# Locating the pressure at which NiO (rock salt) attains a required volume per atom

At which pressure does the volume per atom of NiO (rock salt) come to 8.36 Å³ within 0.03 Å³? This was determined from a series of PBEsol calculations performed with the unnamed plane-wave code. Runs are available at -2, -1, 0, 0.3, 0.7, 1.5, 5, 7.5 and 10 GPa and at no other settings.

We began at 0 GPa, which yields 8.72 Å³. Because pressure lowers the volume per atom, a result that is too high points towards 0.3 GPa. The calculation at that setting gives 8.71 Å³. A linear estimate based on the last two points places the target near 10.80 GPa. We therefore ran at 10 GPa, the closest setting available, and obtained 8.30 Å³. The last two values, joined by a straight line, point to about 8.58 GPa. Since 7.5 GPa is the closest available setting, it was used next and gives 8.38 Å³. This meets the target within the tolerance, and the search is therefore complete.